**Searching crystals that contain nickel for a target volume per atom**

Which of 11 crystals that contain nickel has a volume per atom of 13.149 Å³, within 0.300 Å³? The volume per atom is calculated with PBEsol in VASP 6.6.1 for one candidate at a time. The table below lists the mean atomic mass, already known, for each candidate.

| candidate | structure | mean atomic mass (u) |
|---|---|---|
| AlIn2Ni3 | P-3m1 | 72.1 |
| TiNiW2Ge8 | Pm | 87.9 |
| Cd4Ni | I4/mmm | 101.7 |
| NbNiSi2Ge2 | C2 | 58.8 |
| In2NiAu | P3m1 | 121.3 |
| AlNiCu2Ag | Pm | 64.1 |
| FeCo4Ni3 | P-4m2 | 58.5 |
| NiN | zinc blende | 36.4 |
| CoNi2Ru | R3m | 69.3 |
| Hf2TiNiSi4 | Pm | 72.0 |
| ZrInCdNi2 | Cmmm | 87.2 |

The choice is guided by earlier results for crystals that contain nickel: in these, a higher mean atomic mass mostly comes with a larger volume per atom.

To begin with, TiNiW2Ge8 is calculated and yields 15.747 Å³.

Since the result is too high, the next candidate has a lower mean atomic mass. This is Hf2TiNiSi4, at 72.0 u, and it gives 15.267 Å³.

With the result above the target, FeCo4Ni3 is chosen for its lower mean atomic mass of 58.5 u. It gives 10.476 Å³.

Taking a straight line through the last two results, a mean atomic mass of about 66.0 u should meet the target. This makes AlNiCu2Ag, at 64.1 u, the next choice, and it gives 13.015 Å³.

The crystal thus meets the target within the tolerance, and the search ended.